## Finding the biaxial strain in the (010) plane that gives TiSiO4 (Cmmm) the wanted density

Using PBEsol in VASP, we look for the biaxial strain in the (010) plane at which the density of TiSiO4 (Cmmm) equals 4.36 g/cm³ to within 0.01 g/cm³. Keep in mind that calculations are available only at -2.25, -1.5, -0.75 and 0 %, so the answer has to be one of these settings.

The calculation at −0.75 % comes out at 4.31 g/cm³. So far the result is too low. Recall that stretching a crystal usually lowers its density. Following that, we try −2.25 % next and obtain 4.43 g/cm³.

A straight line through the last two runs reaches the target at about −1.38 %. The nearest available setting is −1.5 %, which gives 4.37 g/cm³. The target is met within the tolerance, and the search is complete.